Using PBE in VASP, I calculate the minimum direct gap of one candidate at a time until one of 16 crystals of space group R32 reaches 0.8 eV, within 0.2 eV. The table below gives the mean atomic mass of each candidate, which is known in advance.

| candidate | mean atomic mass (u) |
|---|---|
| LaLuAl2O6 | 46.38 |
| RbBe2BO3F2 | 22.26 |
| Sc2AlBiO6 | 42.19 |
| Mg2SiCO6 | 18.47 |
| CrCoO3 | 31.79 |
| SiPbO3 | 56.66 |
| SnO2 | 50.24 |
| SiO2 | 20.03 |
| CrFeO3 | 31.17 |
| BaTiAl2O6 | 33.52 |
| ScAl5N6 | 21.99 |
| BaHfAl2O6 | 46.58 |
| SrY2SnO6 | 48.01 |
| ZnSiO3 | 28.29 |
| KBe2BCl2O3 | 20.76 |
| KBe2BH2O3 | 13.11 |

I choose the next candidate using a trend from earlier results: in crystals of space group R32, a higher mean atomic mass mostly comes with a smaller minimum direct gap.

My first calculation is for KBe2BCl2O3, and it gives 5.7 eV. Too high, so the next candidate should have a higher mean atomic mass. I pick SiPbO3, with 56.66 u, which gives 0.9 eV. This crystal meets the requirement, so no further candidates need to be checked.